Calculations with PBEsol in CP2K 2026.2 were used to find the strain along [010] under uniaxial stress that brings the uniaxial stress of Sn3Te2Se (C2/m) to -0.9 GPa within 0.1 GPa. The computed settings are restricted to -1.6, -0.8, +0.8 and +1.6 %.

At +0.8 %, the first calculation yields 0.4 GPa.

Because more stretching needs more tensile stress and the present value is too high, setting -1.6 % was taken next. It gave -0.9 GPa. The deviation from the target of -0.9 GPa is within the tolerance, and the search ends after two runs.